For HgPbSe2 (single layer) we set out to find the biaxial strain in its plane at which its band gap reaches 0.286 eV, within 0.008 eV, by calculation with LDA in GPAW. Only the settings -1.5, -0.75, 0, +0.75 and +1.5 % were available for runs, and no values between them have been computed.

Our starting point was 0 %, where the calculation gave 0.383 eV.
That was higher than wanted, but one run could not show which way to go, so we probed at +1.5 % as well and found 0.282 eV.
This lies within the tolerance, so the search ended here after two runs.